The target was a mean nearest-neighbour distance of 2.684 Å, within 0.030 Å, and the candidates were 11 crystals of space group P6_3/mmc. I calculated them one at a time with r2SCAN in VASP 6.6.1.

I already had the mean atomic mass for all candidates:

| candidate | mean atomic mass (u) |
|---|---|
| CaCN2 | 20.0 |
| CsMgBr3 | 79.4 |
| ZnPb3 | 171.7 |
| Zr2InN | 77.8 |
| InAgO2 | 63.7 |
| ScRu2 | 82.4 |
| CoSi | 43.5 |
| SrGaSn | 92.0 |
| Ti2GeC | 45.1 |
| Zr3AlC2 | 54.1 |
| CrGe | 62.3 |

Earlier results for crystals of space group P6_3/mmc showed that those with a higher mean atomic mass mostly had a larger mean nearest-neighbour distance, so I used that to guide the choice. The first candidate was InAgO2, and its mean nearest-neighbour distance came out as 2.108 Å. Since the value was too low, I went for SrGaSn, with a higher mean atomic mass of 92.0 u. It came out at 2.937 Å. A straight line through the last two results put the target at a mean atomic mass of about 83.4 u. Of the crystals left, ScRu2 came nearest (82.4 u), and it gave 2.673 Å. With 2.673 Å, ScRu2 met the target, and I stopped there after three runs.